Which of the crystals that contain nitrogen has the wanted mean nearest-neighbour distance

The target is a mean nearest-neighbour distance of 2.17 Å, within 0.02 Å. The candidates are 8 crystals that contain nitrogen. They are calculated one after the other with MACE-MPA-0+D3(BJ) in MACE. The table lists the mean atomic mass of each candidate, which is already known:

| candidate | structure | mean atomic mass (u) |
|---|---|---|
| HfSi2N4 | Imma | 42 |
| Al5InN6 | P3m1 | 28 |
| LiH2N | Pccn | 6 |
| Al4As2PN | I-4 | 38 |
| ScIn3N4 | Pm-3m | 56 |
| Ba2CaSbN | P4/mmm | 90 |
| Ga4InN5 | R-3m | 46 |
| InAlN2 | Pmn2_1 | 42 |

For crystals that contain nitrogen, mean atomic mass and mean nearest-neighbour distance mostly rise together in earlier results. A higher mean atomic mass thus points to a larger mean nearest-neighbour distance. This rule is limited to crystals that contain nitrogen.

First comes InAlN2. The calculated mean nearest-neighbour distance is 1.94 Å.

This is too low. The next candidate should have a higher mean atomic mass. ScIn3N4, at 56 u, gives 2.31 Å.

Drawing a straight line through the last two points gives a mean atomic mass near 51 u. Ga4InN5, at 46 u, is the nearest remaining choice. It yields 2.14 Å.

The search ends without a match. The results so far and the search rule place the wanted mean atomic mass between 46 u and 56 u. None of the untried candidates falls in that range. The closest result was 2.14 Å, for Ga4InN5.